## Finding the strain along [11-20] under uniaxial stress that gives Ga2In2Sb3P (R3m) a chosen density

Which strain along [11-20] under uniaxial stress gives Ga2In2Sb3P (R3m) a density of 5.408 g/cm³, within 0.007 g/cm³? To find out, we calculate the density with PET-OMAD-S in UPET 0.3.1 at several settings. Only the settings 0, +1.5, +3 and +4.5 % are open to calculation, and no values in between can be tried.

Our first calculation is made at +1.5 %. It gives 5.421 g/cm³.

So far the value is too high. Physics gives a clear hint here: stretching a crystal usually lowers its density. Following that hint, we move to +3 % and obtain 5.388 g/cm³.

No available setting meets the tolerance. The neighbours +1.5 % and +3 % bracket 5.408 g/cm³, yet both miss it by too much. The best we can offer is +1.5 %, which gives 5.421 g/cm³. Interpolating linearly between them puts the target at roughly +2.1 %.